Which of the crystals of two elements has the wanted Debye temperature

Which of 9 crystals of two elements has a Debye temperature of 254.9 K, within 10.0 K? We answer this by calculating the Debye temperature with PBEsol in the unnamed plane-wave code, one candidate after the other. The following table gives the mean nearest-neighbour distance for each candidate, as obtained in earlier calculations.

```
candidate            mean nearest-neighbour distance (Å)
Sc2O3 (R-3c)                                        2.06
RuW (WC type)                                       2.72
GaP (zinc blende)                                   2.36
MgAg2 (cubic Laves)                                 2.87
Th2Sn (I4/mcm)                                      3.21
AlFe (CsCl type)                                    2.46
GaIr (Pnma)                                         2.54
Si3Sn (R3m)                                         2.43
TiO2 (P6_222)                                       1.81
```

The search is guided by a trend seen in earlier results for crystals of two elements. Those with a larger mean nearest-neighbour distance mostly have a lower Debye temperature.

1. We start with TiO2, which gives 303.6 K.
2. That is too high, so the next candidate has a larger mean nearest-neighbour distance: Sc2O3, with 2.06 Å. It gives 680.3 K.
3. The result for Sc2O3 does not follow the rule of thumb and moves away from the target. We keep in mind that the mean nearest-neighbour distance is not the only factor and go on. Since the value is too high, we pick Th2Sn, whose mean nearest-neighbour distance is larger at 3.21 Å. The calculation gives 200.0 K.
4. That is too low, so the next candidate has a smaller mean nearest-neighbour distance: MgAg2, with 2.87 Å. It gives 258.3 K.

That settles it after four runs: this crystal is the one we were looking for.